The question is at which strain along [001] under uniaxial stress the transverse strain of In5SbP4 (I-4m2) reaches -0.290 %, within 0.050 %. We answer it with r2SCAN calculations in VASP 6.6.1. Keep in mind that the calculations are available at -1.5, -0.75, +0.75 and +1.5 % and at no other settings.

We start at -0.75 %. This gives 0.265 %.

At this point the result is too high. It is known that a crystal that is stretched in one direction usually shrinks across it. Following that, the next run uses +1.5 %, and the value there is -0.513 %.

A linear estimate from the last two runs puts the target near +0.86 %. We run at +0.75 %, the closest available setting, and get -0.260 %.

This falls inside the tolerance, so no further runs are needed. In total the search took three runs.